Goal: among 9 elemental crystals, find one with a net spin moment per atom of 1.77 μB (tolerance 0.05 μB). Each candidate is calculated separately in VASP at the r2SCAN+rVV10 level.

The table below gives the mean nearest-neighbour distance of the candidates as found in earlier calculations.

```
candidate,mean nearest-neighbour distance (Å)
Ni (hcp),2.4383
Fe (I4/mmm),2.4030
Ni (I4/mmm),2.4054
Co (fcc),2.4743
Co (hcp),2.4541
Co (P6_3/mmc),2.4637
Fe (bcc),2.4706
Ni (bcc),2.3882
Ir (bcc),2.6807
```

Guide for the choice: in earlier results for elemental crystals, mean nearest-neighbour distance and net spin moment per atom mostly rise together. The first calculation, for Ni (bcc), gives 0.61 μB. The result is below target. Next comes Co (fcc), whose mean nearest-neighbour distance is larger at 2.4743 Å, and it gives 1.80 μB. That matches. Search done after two runs.